This search aims to find which of 12 crystals of two elements reaches a minimum direct gap of 1.6 eV, to within 0.1 eV. The calculations use optB88-vdW in SIESTA, one crystal after another.

The following table gives the known mean atomic mass for every candidate.

| candidate | structure | mean atomic mass (u) |
|---|---|---|
| SnS2 | R-3m | 60.94 |
| MoS2 | P6_3/mmc | 53.36 |
| InP | zinc blende | 72.90 |
| AsF5 | P6_3/mmc | 28.32 |
| BaO | NiAs type | 76.66 |
| Sb2Te3 | P-3m1 | 125.26 |
| Ta2O5 | I4/mmm | 63.13 |
| CdSe | P4_2/mnm | 95.69 |
| TiO2 | Pbcn | 26.62 |
| MgCl2 | R-3m | 31.74 |
| HfO2 | P2_12_12 | 70.16 |
| CdTe | zinc blende | 120.00 |

Past results for crystals of two elements suggest that a higher mean atomic mass mostly comes with a smaller minimum direct gap. The search leans on that tendency when picking candidates.

To start with, TiO2 is calculated and gives 2.6 eV.

Since the value is above the target, the search moves to a crystal with a higher mean atomic mass, namely MoS2 (53.36 u), which gives 1.6 eV.

The result sits close enough to the target to settle the matter, and the search ends with this crystal after two runs.